For Al4C3 (R-3m), the pressure is varied until the change in volume per atom equals -6.25 % within 0.30 %. Each run is an AM05 calculation in VASP. The accessible settings are limited to 4, 8, 12 and 16 GPa.

At 4 GPa, the first result is -2.28 %. Result of the first run, made at an extreme setting: too high. This leaves settings on one side only. 8 GPa is run next and gives -4.33 %. The last two runs, joined by a straight line, give an estimate of about 11.7 GPa. The next run is at 12 GPa, the nearest setting available, and gives -6.20 %. This satisfies the tolerance, so no further runs are needed. Total: three runs.